Which of 10 crystals of space group R3m that contain selenium comes to a maximum zone-centre phonon frequency without LO shift of 155 cm⁻¹, within 7 cm⁻¹, is found by calculating the candidates one after another with PET-OMAD-S in UPET. The table below gives the mean nearest-neighbour distance for each candidate, taken from earlier calculations.

| candidate | mean nearest-neighbour distance (Å) |
|---|---|
| Tl3SbSe3 | 2.8169 |
| Zn2Hg3Te3Se2 | 2.6224 |
| Hg2TeSe | 2.6958 |
| Zn2TeSe | 2.4889 |
| Zn5SeS4 | 2.3283 |
| Zn4TeSeS2 | 2.3794 |
| ScSbSe3 | 2.6716 |
| Pb4Te2SeS | 2.9176 |
| GePbTeSe | 2.9181 |
| MgPb4TeSe4 | 2.9690 |

The choice of candidates is guided by what earlier results show for crystals of space group R3m that contain selenium: a larger mean nearest-neighbour distance usually comes with a lower maximum zone-centre phonon frequency without LO shift. We start with Zn2TeSe. Its maximum zone-centre phonon frequency without LO shift is 211 cm⁻¹. The result is above the target. Turning to a crystal with a larger mean nearest-neighbour distance, we pick Hg2TeSe (2.6958 Å) and get 159 cm⁻¹. With this, the target of 155 cm⁻¹ is met within the tolerance, and the search among the crystals is over.